# Which of the crystals of space group I4/m has the wanted minimum direct gap?

Among 10 crystals of space group I4/m, we want one whose minimum direct gap is 3.583 eV, within 0.100 eV. The minimum direct gap comes from HSE06@PBE calculations in GPAW, one crystal at a time. The structures used here come from an earlier relaxation with PBE, which is another method.

The table below lists the known mean atomic mass of each candidate.

<table>
<tr><th>candidate</th><th>mean atomic mass (u)</th></tr>
<tr><td>Li6Br3N</td><td>29.54</td></tr>
<tr><td>Sr2BiAsO6</td><td>55.51</td></tr>
<tr><td>Tl2Te5</td><td>149.54</td></tr>
<tr><td>In2Te5</td><td>123.95</td></tr>
<tr><td>Ca2HfSnO6</td><td>47.34</td></tr>
<tr><td>Ga2Te5</td><td>111.06</td></tr>
<tr><td>Sr2PtTeO6</td><td>59.39</td></tr>
<tr><td>HfCd2SnO6</td><td>61.80</td></tr>
<tr><td>Cs2ZnSnBr6</td><td>92.93</td></tr>
<tr><td>HfSnPb2O6</td><td>80.76</td></tr>
</table>

Among crystals of space group I4/m, the minimum direct gap is mostly smaller where the mean atomic mass is higher. This is known from earlier results. We choose candidates with it in mind. The first candidate is Ga2Te5. The calculation gives 1.577 eV. The result is too low, so we go to a lower mean atomic mass. The next candidate is HfCd2SnO6 (mean atomic mass 61.80 u). We get 2.451 eV. Too low. We move to a lower mean atomic mass and choose Li6Br3N, whose mean atomic mass is 29.54 u. The result is 3.502 eV. This matches the target of 3.583 eV. The search ends here.